The task is to find the share of In replaced by Al at which the refractive index at 589 nm of GaInSbAs (P2) reaches 4.30, within 0.02. We answer this with PBEsol calculations in VASP 6.6.1. The available settings are 0, 33.3, 66.7 and 100 %. Nothing in between can be computed.

Starting at 33.3 %, we obtain 4.16.
Since the value is too low and one run gives no direction, we try 0 % next, which gives 3.93.
From the last two runs, a linear estimate puts the target at roughly 54 %. We run at 66.7 %, as close as we can get, and obtain 4.29.
This value is close enough to the target, and we stop after three runs.